## Finding the biaxial strain in the (0001) plane that gives LaIr3Si2 (P6/mmm) its target density

The question for LaIr3Si2 (P6/mmm) is at which biaxial strain in the (0001) plane its density reaches 13.18 g/cm³, within 0.03 g/cm³. We answer it with PET-MAD-S 1.6 calculations in UPET. We can run the calculations at -3, -2, -1 and 0 % and at no other settings.

We start at 0 % and get 12.67 g/cm³. So far the result is too low. We know that stretching a crystal usually lowers its density, so that points to -1 % as the next setting. It gives 12.84 g/cm³. A linear estimate from the last two points puts the target near -3.0 %, so we run the closest setting, -3 %, and get 13.19 g/cm³. That is inside the tolerance, so the search stops here after three runs.